Which strain along [100] under uniaxial stress gives Mg2Zn3O5 (Imm2) the wanted transverse strain

Goal: find the strain along [100] under uniaxial stress at which the transverse strain of Mg2Zn3O5 (Imm2) reaches 0.647 %, within 0.070 %. Calculations with MACE-MPA-0 in MACE are used to answer this. Only -2, -1, +1 and +2 % are available as settings for the runs.

Run 1, at +2 %, comes out at -0.695 %. Current result is too low, and a crystal that is stretched in one direction usually shrinks across it. That points to +1 %, which comes out at -0.340 %. From the last two runs, a linear estimate gives roughly -1.8 %. The closest setting that can be run is -2 %, and it yields 0.653 %. Close enough to 0.647 %. Done after three runs.